## Finding the thickness of a film with (001) faces that gives TaSi2 (I4/mmm) a target surface energy

Question: at which thickness of a film with (001) faces does the surface energy of TaSi2 (I4/mmm) reach 2.26 J/m², within 0.01 J/m²? Calculations with PBEsol in the unnamed code answer it. Runs are available only at 4.1, 8.2, 12.2 and 16.3 Å.

The first run is at 16.3 Å. It gives 2.12 J/m². First run: extreme setting, value too low. Remaining settings lie on one side. Run at 12.2 Å gives 2.15 J/m². The value moved the right way, not far enough. Going on to 8.2 Å gives 2.17 J/m². The last step moved toward the target but stopped short. A run further on, at 4.1 Å, gives 2.26 J/m². This meets the target of 2.26 J/m². No further runs.